Target: density of Lu2Zn17 (R-3m) equal to 8.452 g/cm³ within 0.010 g/cm³, varying biaxial strain in the (0001) plane. Method PET-OMAD-S, code UPET. The setting can only take the values 0, +0.8, +1.6 and +2.4 %.

I began at 0 % and got 8.537 g/cm³. The value so far is too high. Since stretching a crystal usually lowers its density, the next setting to try is +0.8 %, which gives 8.448 g/cm³. The target was 8.452 g/cm³, and this result is within the tolerance, which ends the search. The exact value 8.452 g/cm³ lies at about +0.764 %, by interpolation between runs.